PBE calculations in Quantum ESPRESSO 7.5 locate the biaxial strain in the (001) plane that gives KNiF3 (cubic perovskite) a minimum optical phonon frequency of 127.83 cm⁻¹, within 0.50 cm⁻¹. We can run calculations only at -0.75, 0, +0.75 and +1.5 %.

At 0 %, the first run yields 126.36 cm⁻¹. That lies below the target. One run cannot show which way to move, so the next run goes to -0.75 % and gives 128.75 cm⁻¹. No setting meets the tolerance. The target of 127.83 cm⁻¹ lies between the results for the neighbouring settings -0.75 % and 0 %, but neither result comes close enough. The nearer one is -0.75 %, with 128.75 cm⁻¹, and a straight line between the two results reaches the target at about -0.46 %.